I want to find the pressure at which YNbO4 (P-4m2) has a lattice parameter c of 5.322 Å, to within 0.006 Å. The runs use PET-MAD-S 1.6 in UPET 0.3.1. For reference, the settings that can be run are 0, 2, 4 and 6 GPa. Values in between cannot be computed directly.

At 0 GPa the result is 5.369 Å. So far the result is too high. It is known that pressure usually shortens the lattice parameters. That points to 4 GPa as the next setting, and it gives 5.310 Å. With the target between the runs at 0 GPa and 4 GPa, the next one is at 2 GPa, giving 5.338 Å. No setting reaches the target of 5.322 Å within the tolerance. The neighbouring settings 2 GPa and 4 GPa give results on either side of it, but neither is close enough. The closest is 4 GPa, with 5.310 Å. A straight line between the two results reaches the target at about 3.1 GPa.